## Target mean nearest-neighbour distance for Al2CoO4 (spinel): a search over strain along [110] under uniaxial stress

At which strain along [110] under uniaxial stress does the mean nearest-neighbour distance of Al2CoO4 (spinel) reach 1.901 Å, within 0.001 Å? I answer this with rigid-ion Morse calculations in LAMMPS. The settings I can compute are limited to -3.6, -2.4, -1.2 and 0 %.

Starting at 0 %, I get 1.916 Å. So far the result is too high. Because stretching a crystal usually moves its atoms apart, the next run used -1.2 %. It gives 1.908 Å.

From a straight line through the last two points, the target lies at roughly -2.2 %. I use -2.4 % and get 1.901 Å. The value is close enough to 1.901 Å, so I end the search after three runs.